Among 12 crystals that contain platinum, one with a volume per atom of 12.8 Å³ is sought. The tolerance is 0.1 Å³. Candidates are calculated one after the other with MEAM in LAMMPS. The mean atomic mass of every candidate is already known. It is listed below.

```
candidate,structure,mean atomic mass (u)
V8Pt,I4/mmm,67
Cu5Pt,Cmmm,85
NiPt,WC type,127
Cu2Pt,P2_1/m,107
Cu5Pt,C2/m,85
CoPt,C2/m,127
CoPt7,Fm-3m,178
NiPt7,P2/m,178
Ni2Pt,Cmmm,104
NiPt3,C2/c,161
Cu3Pt,Cu3Au type,96
Ni4Pt3,C2/m,117
```

Among crystals that contain platinum, a higher mean atomic mass mostly goes with a larger volume per atom. Earlier results show this. The choice of candidate follows from it.

First candidate: NiPt3. The calculation gives 14.1 Å³. Too high. The next pick is Ni2Pt, whose mean atomic mass is lower, at 104 u. The result is 12.3 Å³. Drawn straight through the last two results, the line meets the target near 120 u in mean atomic mass. Ni4Pt3 comes nearest of the rest, at 117 u. The value is 12.8 Å³. That is the crystal looked for. No further candidates are needed.